The maximum zone-centre phonon frequency without LO shift of Be2GeSnAs4 (I-4) is to be brought to 557.5 cm⁻¹, within 2.0 cm⁻¹. The required biaxial strain in the (001) plane is found by runs with PBEsol, done in VASP. The runs are limited to -1, 0, +1 and +2 %.

A first run at -1 % gives 568.2 cm⁻¹.

Too high a value was returned by the first run. That run had been made at an extreme setting. For this reason the remaining candidates all lie on one side, and 0 % is taken next. The result is 557.6 cm⁻¹. With this, the tolerance is met after two runs. No further runs are made.